Among 14 crystals that contain hafnium, one was sought with an elastic constant C44 of 45.27 GPa, within 5.00 GPa. The PET-OMat-S calculations, run in UPET 0.3.1, took one candidate at a time.

Earlier calculations had already given the formation energy of each candidate, as listed below.

```json
[
  {"candidate": "Hf2W2CN3", "structure": "P-6m2", "formation energy (eV/atom)": -0.724},
  {"candidate": "HfCo4Mo", "structure": "F-43m", "formation energy (eV/atom)": -0.127},
  {"candidate": "HfTaAlC", "structure": "P-3m1", "formation energy (eV/atom)": -0.633},
  {"candidate": "Hf2CN", "structure": "P4/mmm", "formation energy (eV/atom)": -1.470},
  {"candidate": "ZrHfAl3C4", "structure": "P-6m2", "formation energy (eV/atom)": -0.534},
  {"candidate": "ZrHfCrN3", "structure": "P3m1", "formation energy (eV/atom)": -1.354},
  {"candidate": "ScHfMn4", "structure": "F-43m", "formation energy (eV/atom)": -0.231},
  {"candidate": "HfTi2V2N5", "structure": "R-3m", "formation energy (eV/atom)": -1.461},
  {"candidate": "HfCuN2", "structure": "I4_1/amd", "formation energy (eV/atom)": -0.742},
  {"candidate": "HfTi4CN4", "structure": "R3m", "formation energy (eV/atom)": -1.611},
  {"candidate": "HfZn2Ge", "structure": "P4/mmm", "formation energy (eV/atom)": -0.311},
  {"candidate": "CaHfCu10", "structure": "P6/mmm", "formation energy (eV/atom)": -0.058},
  {"candidate": "Hf2CrN3", "structure": "P-3m1", "formation energy (eV/atom)": -1.360},
  {"candidate": "HfTi2C2N", "structure": "I4mm", "formation energy (eV/atom)": -1.194}
]
```

Among crystals that contain hafnium, a higher formation energy had mostly gone together with a lower elastic constant C44 in earlier results. The search made use of this.

HfTaAlC was calculated first. Its elastic constant C44 came to 112.57 GPa. Too high, and the search moved to a higher formation energy, choosing CaHfCu10 (-0.058 eV/atom), which gave 41.07 GPa. With that result, the search had found its crystal after two runs.